**Finding the biaxial strain in the (001) plane that gives FeNi6Pt (Pmm2) a target mean nearest-neighbour distance**

At what biaxial strain in the (001) plane does the mean nearest-neighbour distance of FeNi6Pt (Pmm2) come to 2.5051 Å, within 0.0010 Å? To find out, we ran PBE calculations in VASP at several settings. The calculations can only be carried out at -1.5, -1, -0.5 and 0 %, so the answer has to come from among these settings.

A first run at 0 % comes out at 2.5113 Å. Our current value is too high. Physics points the way here: stretching a crystal usually moves its atoms apart. Following that, we moved to −1 % and obtained 2.4971 Å. Fitting a straight line through the two most recent results gives about −0.44 %, and the nearest setting, −0.5 %, yields 2.5053 Å. This lies within the tolerance of the target, so the search ends here, after three runs.